**Pressure and the lattice parameter a of Si8Ge3C5 (Pm)**

Using r2SCAN in VASP 6.6.1, I searched for the pressure at which Si8Ge3C5 (Pm) has a lattice parameter a of 6.455 Å, within 0.010 Å. I can only run the calculation at the following settings: 0, 5, 10 and 20 GPa.

At 0 GPa, the first run gives 6.527 Å. The current value is too high. From physics, pressure usually shortens the lattice parameters. The next setting is therefore 10 GPa, and there the value is 6.407 Å. Taking the last two runs and joining them by a straight line gives about 6.0 GPa for the target. Running 5 GPa, the closest available, gives 6.462 Å. The result meets the target of 6.455 Å within the tolerance, so the search ends after three runs.